To find the strain along [010] under uniaxial stress at which TiSnS4 (Imma) has a uniaxial stress of 0.357 GPa (within 0.050 GPa), calculations were run with SevenNet-l3i5 using SevenNet 0.13.0. Calculations exist at -1, -0.5, +0.5 and +1 %. Settings in between were not run.

Starting at -1 %, the calculation gives -0.504 GPa. The current value is too low, and more stretching needs more tensile stress. The search therefore moves to -0.5 %, which gives -0.248 GPa. The last two runs define a straight line that meets the target at about +0.68 %. The nearest setting available is +0.5 %, where the calculation gives 0.239 GPa. Moving further in the same direction, the run at +1 % gives 0.469 GPa. The results for +0.5 % and +1 % bracket the target of 0.357 GPa. These are neighbouring settings, and neither gives a result inside the tolerance. The best available is +1 %, which gives 0.469 GPa. Drawing a straight line between the two results, the target would be reached at about +0.76 %.